## Screening crystals of space group P2_1/m for a target band gap

To find a band gap of 4.46 eV within 0.20 eV among 9 crystals of space group P2_1/m, candidates are calculated one at a time with r2SCAN+rVV10 in the unnamed plane-wave code. All crystal structures were relaxed beforehand with r2SCAN.

The table gives the known mean atomic mass of each candidate.

| candidate | mean atomic mass (u) |
|---|---|
| PbSO3 | 57.45 |
| PbTiO3 | 60.61 |
| NiPt3Si4 | 94.53 |
| ZrTa2C3 | 81.53 |
| Nb4CN | 66.27 |
| SrTiO3 | 36.70 |
| TaVO5 | 44.56 |
| BaTiO3 | 46.64 |
| TiSnO3 | 42.91 |

The choice uses the trend found earlier for crystals of space group P2_1/m: a higher mean atomic mass mostly comes with a smaller band gap. TiSnO3 comes first and gives 2.33 eV. Too low. The next candidate has a lower mean atomic mass: SrTiO3, at 36.70 u, gives 4.49 eV. It is thus the crystal sought, identified after two runs.